At which biaxial strain in the (0001) plane does the density of KBrO3 (R3m) reach 3.33 g/cm³, within 0.01 g/cm³? Calculations with PBEsol in VASP 6.6.1 answer this. We can run the calculation at 0, +1.2, +2.4 and +3.6 % only.

We begin at +3.6 % and get 3.23 g/cm³. The value so far is too low. We know that stretching a crystal usually lowers its density. So the next setting is +1.2 %. It gives 3.30 g/cm³.

From the last two runs, a straight line puts the target at about +0.2 %. The nearest setting is 0 %. There we get 3.33 g/cm³. The value lies within the tolerance, so we stop.